Here we look for a crystal with a maximum zone-centre phonon frequency without LO shift of 203.34 cm⁻¹, within 20.00 cm⁻¹, among 12 crystals that contain tin. One candidate at a time is calculated with PBEsol using the unnamed code.

Earlier calculations give the mean nearest-neighbour distance of each candidate, listed in the table below.

| candidate | mean nearest-neighbour distance (Å) |
|---|---|
| Si3Ge3Sn2C2 (R3m) | 2.200 |
| HfTiSn2O6 (Pmm2) | 1.997 |
| Cd2SnO4 (Pbam) | 2.132 |
| NiSnSb (Pmn2_1) | 2.532 |
| MnSnO3 (R-3) | 2.062 |
| ScHfSn (P4/nmm) | 2.969 |
| TiNi4SnO8 (F-43m) | 1.945 |
| NiPdSn (I4/mmm) | 2.647 |
| SrGeSn (P-6m2) | 2.984 |
| TiSiGeSnO8 (Imm2) | 1.856 |
| Cs2SnF6 (Fm-3m) | 2.264 |
| BaZr2SnO6 (I-42m) | 2.207 |

Earlier results for crystals that contain tin show that those with a larger mean nearest-neighbour distance mostly have a lower maximum zone-centre phonon frequency without LO shift. We can use this to guide the choice.

The first candidate is BaZr2SnO6, and its maximum zone-centre phonon frequency without LO shift comes out as 776.80 cm⁻¹. Because the result is too high, we choose SrGeSn, whose mean nearest-neighbour distance of 2.984 Å is larger. Its result is 180.78 cm⁻¹. Next, we draw a straight line through the last two results. It meets the target near a mean nearest-neighbour distance of 2.955 Å, so we take ScHfSn, the closest remaining candidate at 2.969 Å, and get 201.76 cm⁻¹. This is the crystal we were looking for, so the search is finished.